Determining the strain along [001] under uniaxial stress that yields a target band gap in SnSeS (P2/m)

For SnSeS (P2/m), the strain along [001] under uniaxial stress is to be found at which the band gap equals 0.72 eV within 0.01 eV. To this end, a series of calculations is performed in the unnamed code with PBE+D3(BJ). Runs were possible at 0, +1, +2 and +3 % only, and the discussion below is confined to these settings.

A first run is made at +3 %, yielding 0.54 eV. With the initial run placed at the end of the range and its result lying below the target, every remaining candidate setting lies on a single side. Of these, +1 % is taken next, and it gives 0.66 eV.

Linear estimation from the two latest runs suggests a setting of about 0.0 %. The nearest available choice, 0 %, is calculated next and yields 0.72 eV. This lies within the tolerance, and the search therefore ends after three runs.